### A crystal with a chosen volume per atom among crystals that contain indium

You wanted to know which of the 13 crystals that contain indium has a volume per atom of 20.72 Å³, within 0.80 Å³. Since the volume per atom has to be calculated for one candidate at a time, I ran them one after another with PET-MAD-S 1.6 in UPET 0.3.1.

The table below lists the mean atomic mass of each candidate, which was already known.

```
candidate           mean atomic mass (u)
Al2GaInN4 (I-4)                    36.82
Ga2InSb3 (P3m1)                   103.26
Sc3In (Cu3Au type)                 62.42
In5SbAs3P (P1)                     95.16
In2BiSbTe4 (C2/m)                 133.85
In3AuP4 (Pmmm)                     83.17
GaInN2 (P4/mmm)                    53.14
In2BSb2As (Imm2)                   93.15
Al3InN4 (C2/m)                     31.47
KInF4 (I-4m2)                      38.32
Ga3InSb2P2 (Fmm2)                  78.68
Ga4In2Sb3N3 (Cm)                   76.32
In6BiSb (P-6m2)                   127.46
```

Since earlier results for crystals that contain indium show that a higher mean atomic mass mostly comes with a larger volume per atom, I let this guide the choice. The first candidate was In2BSb2As, with a volume per atom of 26.20 Å³. This was too high, which called for a lower mean atomic mass. I chose Ga4In2Sb3N3 at 76.32 u, and the result was 20.13 Å³. This is therefore the crystal the search was meant to find, reached after two runs.